**Searching among crystals of space group Pm-3m that contain rubidium for a target volume per atom**

The task is to find which of 12 crystals of space group Pm-3m that contain rubidium has a volume per atom of 121.5 Å³, within 2.0 Å³. The volume per atom is calculated one candidate at a time with PBE in VASP.

The mean atomic mass of every candidate was known beforehand. Here it is:

| candidate | mean atomic mass (u) |
|---|---|
| RbPtH6 | 35.82 |
| Rb4O | 71.57 |
| Rb3Zn2 | 77.43 |
| RbCo3Ag | 74.03 |
| Rb4Br3 | 83.08 |
| RbMg3Zn | 44.75 |
| RbSr3AlSi3 | 57.45 |
| Cs2Rb3 | 104.44 |
| RbLi3Rh | 41.84 |
| RbAg4 | 103.39 |
| Rb3Sb2P3 | 74.11 |
| Rb4S3 | 62.58 |

Earlier results for crystals of space group Pm-3m that contain rubidium show that those with a higher mean atomic mass mostly have a larger volume per atom. That gives a sensible way to choose which candidate to try. The first candidate is RbAg4, and its volume per atom comes out at 41.2 Å³. This is less than the target, which points toward a higher mean atomic mass. Cs2Rb3, with 104.44 u, gives 122.6 Å³. This crystal is the answer, since its result is within the tolerance of the target.